The search concerns which of 13 crystals of two elements has a density of 19.139 g/cm³ to within 0.500 g/cm³. Candidates are evaluated one by one using PBEsol in VASP.

The mean atomic mass of each candidate, known beforehand, is listed below.

| candidate | structure | mean atomic mass (u) |
|---|---|---|
| Si5Pb | P3m1 | 57.9 |
| Si7Sn | P-43m | 39.4 |
| NaSn | P4/mmm | 70.8 |
| FeCu | P4/mmm | 59.7 |
| Ta2Re3 | R-3m | 184.1 |
| MnSb | zinc blende | 88.3 |
| GaAg2 | P-62m | 95.2 |
| TiCu | R-3m | 55.7 |
| CoB | Cmcm | 34.9 |
| PtRu | P-6m2 | 148.1 |
| AlRh | R-3m | 64.9 |
| Ti3W | Fm-3m | 81.9 |
| CoPd | R-3m | 82.7 |

For crystals of two elements, it is known from earlier results that the density is mostly higher where the mean atomic mass is higher. This relation is applied when candidates are chosen.

Calculation of the first candidate, GaAg2, gives 9.722 g/cm³. The value falls short of the target, so a candidate with a higher mean atomic mass is chosen. For Ta2Re3 (184.1 u), 19.487 g/cm³ is obtained. This crystal is therefore the one sought, and the search was ended after two runs.